### Which of the crystals that contain antimony comes closest to the target minimum direct gap

Using rev-vdW-DF2 in Quantum ESPRESSO, we searched among 11 crystals that contain antimony for one whose minimum direct gap is 3.2 eV, allowing a deviation of 0.1 eV, and calculated the candidates one by one. As a starting point, the formation energy of each candidate, obtained in earlier calculations, is given in the table below.

| candidate | formation energy (eV/atom) |
|---|---|
| Ge2SbSe2I3 (Cmcm) | −0.38 |
| BiSbTe2S (Cm) | −0.22 |
| B5SbN6 (Cm) | −0.94 |
| GeSb2S4 (R3m) | −0.32 |
| Sb2TeSe2 (R-3m) | −0.18 |
| Ge2BiSb3S8 (R3m) | −0.34 |
| SiPbSbP (R3m) | 0.12 |
| Sn2SbS2Cl3 (Cmc2_1) | −0.77 |
| InGe2SbS5 (P3m1) | −0.44 |
| SbI3 (R-3) | −0.65 |
| Sc2GeSb2Te7 (P-3m1) | −0.58 |

Within crystals that contain antimony, earlier results show the formation energy and the minimum direct gap moving in opposite directions for the most part, with a higher formation energy mostly meaning a smaller minimum direct gap, and this informed the order of the search. The first candidate was BiSbTe2S, whose minimum direct gap came out as 0.6 eV. That was lower than wanted, so the search continued with B5SbN6, which has a lower formation energy at −0.94 eV/atom. Its result was 3.2 eV. With this result the sought crystal had been found, and no further candidates were examined.